### A target basal-plane Drude plasma energy among crystals that contain ruthenium

To find which of 11 crystals that contain ruthenium reaches a basal-plane Drude plasma energy of 8.619 eV within 0.080 eV, calculations with r2SCAN in the unnamed code are made candidate by candidate. The crystal structures had been relaxed with PBEsol before these calculations.

Listed below is the Fermi velocity of each candidate, taken from earlier calculations.

\begin{tabular}{lr}
\hline
candidate & mean Fermi velocity (×10⁵ m/s) \\
\hline
NbAlRu2 (P4/mmm) & 4.8 \\
Ti2CuRu (P4mm) & 2.9 \\
TiNbRu2 (P4/mmm) & 3.7 \\
TiAlAgRu (I-4m2) & 3.7 \\
CuAg2Ru (P3m1) & 4.3 \\
IrRu (P-3m1) & 5.6 \\
CoRuSi2 (P4/mmm) & 4.1 \\
AlCuRu (I4mm) & 3.1 \\
TiTaRu2 (P4/mmm) & 3.6 \\
TaNbRu2 (P4/mmm) & 4.3 \\
TiGaAgRu (I-4m2) & 4.0 \\
\hline
\end{tabular}

Since earlier results for crystals that contain ruthenium show a higher Fermi velocity mostly going with a higher basal-plane Drude plasma energy, the candidates are chosen accordingly. To begin with, CoRuSi2 is calculated and yields 4.866 eV. Since the result is too low, the next candidate has a higher Fermi velocity. This is IrRu, at 5.6 ×10⁵ m/s, and it gives 8.601 eV. Since this is within the tolerance of the target value, this crystal is the one that was looked for, found after two runs.